The question here is at which share of P replaced by As the lattice parameter a of GaPO4 (P3_121) reaches 4.962 Å, within 0.005 Å. I answer it with calculations using r2SCAN in the unnamed code. The setup allows runs at 0, 33.3, 66.7 and 100 %, with no settings in between or beyond these.

I start at 0 %, which gives 4.905 Å. Only one direction is open now. The first run used the setting at the edge of the range and fell short, so the next run uses 33.3 %. Its result is 4.960 Å. The target of 4.962 Å is now met within the tolerance, so the search ends after two runs.